**Finding the pressure that sets the density of Co2NiPtSi4 (Pm)**

The goal is a density of 7.987 g/cm³ for Co2NiPtSi4 (Pm), within 0.010 g/cm³. We vary the pressure and calculate with PBE in VASP. Calculations are available only at 0, 1.5, 3, 4.5 and 6 GPa.

Run one uses 0 GPa and gives 7.862 g/cm³. The current result is too low. It is known that pressure raises the density. The search therefore moves to 1.5 GPa, which gives 7.926 g/cm³. A linear estimate from the last two runs gives about 2.9 GPa. We run at 3 GPa, the closest setting, and obtain 7.989 g/cm³. It matches the target of 7.987 g/cm³ within the tolerance. No further runs are needed.